Using PET-OMat-S in UPET, we search for the biaxial strain in the (0001) plane that gives Co2Ni4Pd (R-3m) a density of 9.59 g/cm³, within 0.02 g/cm³. The choice is limited to -1.2, 0, +1.2 and +2.4 %, because runs were possible only at these settings.

At 0 %, the first calculation gives 9.41 g/cm³.

Up to this point the value was too low. It is known that stretching a crystal usually lowers its density, so the search moved to −1.2 % and obtained 9.58 g/cm³.

This is within the tolerance, so the search ended after two runs.